## Finding the biaxial strain in the (001) plane that sets the mean nearest-neighbour distance of NbCu3Se4 (P-43m)

We look for the biaxial strain in the (001) plane at which NbCu3Se4 (P-43m) has a mean nearest-neighbour distance of 2.4324 Å, within 0.0020 Å. The runs use PBEsol in VASP. Calculations exist for -4.5, -3, -1.5 and 0 % and for no other settings.

First run: -4.5 %, giving 2.4008 Å.

Because stretching a crystal usually moves its atoms apart, a result that is too low calls for a move toward -1.5 %. That run gives 2.4203 Å.

A straight line through the last two runs reaches the target near +0.4 %. The closest available setting is 0 %, which gives 2.4316 Å.

The value is close enough. The search ends after three runs.